Which of 14 crystals of space group C2/m has a Debye temperature of 654 K, within 20 K? The Debye temperature is calculated for one candidate at a time with PET-OMat-S in UPET.

Earlier calculations give the volume per atom of each candidate. They are listed below.

```
candidate    volume per atom (Å³)
ZrWSn2Se4S4                  26.1
TaNbW2                       17.1
Ti5Al3N8                      9.2
Na2CoPbO4                    12.5
Al3In5P8                     20.0
Y2ScInN4                     13.5
YSc2In2N5                    12.8
WMo7N8                       10.1
WMo3N4                       10.1
Al8Sn3C3                     18.0
Al4Cu5Ir                     14.0
Zr2NbWC4                     11.8
HfV3C4                        9.9
Ni5Pd2                       12.2
```

Earlier data on crystals of space group C2/m link the volume per atom to the Debye temperature. A larger volume per atom there mostly means a lower Debye temperature. This directs the search.

Al8Sn3C3 is calculated first. It gives 306 K.

This is too low. A crystal with a smaller volume per atom is next: WMo3N4, with 10.1 Å³. It gives 682 K.

The result is above the target. The next candidate should have a larger volume per atom. Zr2NbWC4, at 11.8 Å³, gives 640 K.

This crystal is the match. The search took three runs.